**VMo3Te2S6 (Pm): the volume per atom as a function of the strain along [100] under uniaxial stress**

The aim is to find the strain along [100] under uniaxial stress at which VMo3Te2S6 (Pm) has a volume per atom of 19.99 Å³, to within 0.01 Å³. Each run uses r2SCAN+D3(BJ) in the unnamed code. The accessible settings are limited to -0.8, 0, +0.8 and +1.6 %.

At 0 %, the starting point, the result is 19.87 Å³. It is established that stretching a crystal usually gives it more volume. With the value so far too low, the search continues at +0.8 %. The result is 19.92 Å³. A straight line through the last two runs reaches the target at about +1.92 %. The nearest available setting is +1.6 %, which gives 19.99 Å³. With the target at 19.99 Å³, the result falls within the tolerance. The search therefore stops.